Here is how I looked for the biaxial strain in the (0001) plane that brings the minimum direct gap of GaIn3Se4 (P3m1) to 1.12 eV, within 0.04 eV. All runs used r2SCAN+D4 in VASP. For the geometries, I used structures relaxed with PBE+D3(BJ). Keep in mind that the calculations can only be done at -2, -1, 0, +1 and +2 %.

At 0 %, the first result was 0.73 eV. The value was below the target, so I added a run at +2 % to see the direction. That gave 0.34 eV. Going by a straight line through the last two points, about -2.0 % should hit the target. The nearest setting, -2 %, gave 1.11 eV. Since that falls inside the tolerance, no further runs were needed. In total it took three runs.

For reference, here are all of these runs in a table, in the order they were done.

```
strain (%)	minimum direct gap (eV)
0	0.73
2	0.34
-2	1.11
```